Which of 10 crystals that contain aluminium has a volume per atom of 27.01 Å³, within 0.50 Å³? To answer this, the volume per atom is calculated with AM05 in VASP 6.6.1 for one candidate after another. For each candidate, the mean atomic mass is already known and is given in the following table.

| candidate | mean atomic mass (u) |
|---|---|
| AlCuO2 (P6_3/mmc) | 30.6 |
| GaAl3As4 (P-43m) | 56.3 |
| TiAlNiCu (F-43m) | 49.3 |
| TiAl (CsCl type) | 37.4 |
| AlCu (R-3m) | 45.3 |
| AlN (wurtzite) | 20.5 |
| ScAlN2 (P3m1) | 25.0 |
| TiAlWMo (F-43m) | 88.7 |
| AlCuTe2 (P3m1) | 86.4 |
| AlTe (rock salt) | 77.3 |

Among crystals that contain aluminium, a higher mean atomic mass has mostly gone together with a larger volume per atom in earlier results, and the search uses this to choose the next candidate.

Starting with TiAl, the calculated volume per atom is 15.71 Å³. That is too low. A candidate with a higher mean atomic mass is needed, so AlCuTe2 (86.4 u) comes next and gives 27.27 Å³. With this result, the search for a crystal near 27.01 Å³ is complete.